The search is among 13 crystals that contain hafnium. The target is a Young's modulus of 233.3 GPa, within 7.0 GPa. Calculations are made singly, with PET-OMat-S in UPET 0.3.1. Earlier calculations give the following values of volume per atom for the candidates.

\begin{tabular}{lrr}
\hline
candidate & structure & volume per atom (Å³) \\
\hline
Hf4TiB5 & Immm & 13.6 \\
HfBrCl & P4/nmm & 22.6 \\
HfTiV2Si8 & Cm & 14.3 \\
Zr2Hf4Ni3Pt3Ge6 & Pmm2 & 18.3 \\
MgHfOs2C4 & P4mm & 12.2 \\
HfTiNbN3 & P3m1 & 10.8 \\
HfTi7Si8 & Cm & 15.3 \\
Zr2Hf2NbN5 & I4/mmm & 11.7 \\
HfP & rock salt & 17.9 \\
HfTi2AlN & Cmcm & 14.9 \\
HfVCo4Si4 & Cmmm & 12.9 \\
ZrHf2TiC2N2 & P3m1 & 11.7 \\
Hf2NbMo3N6 & P-62m & 10.8 \\
\hline
\end{tabular}

It has been found for crystals that contain hafnium that, where the volume per atom is larger, the Young's modulus is mostly lower. This guides the search. For Zr2Hf2NbN5, taken first, a Young's modulus of 323.1 GPa is found. This is too high. So a crystal with a larger volume per atom is taken next: HfTi2AlN, with 14.9 Å³. It gives 233.2 GPa. The target of 233.3 GPa is met by this crystal. The search stops here.